This entry determines, by calculations with PBEsol in VASP, the biaxial strain in the (0001) plane that brings the mean nearest-neighbour distance of Si3Ge4Sn2C (R3m) to 2.338 Å within 0.002 Å. Only the settings -1.5, 0, +1.5 and +3 % may be used for the runs.

At 0 %, the starting point, the result is 2.353 Å.
Given that stretching a crystal usually moves its atoms apart, a value that is too high points towards -1.5 %. The run at that setting gives 2.337 Å.
The search concludes at -1.5 %, where the value of 2.337 Å satisfies the target of 2.338 Å, after two runs.
An interpolation between the runs places the exact value of 2.338 Å at about -1.41 %.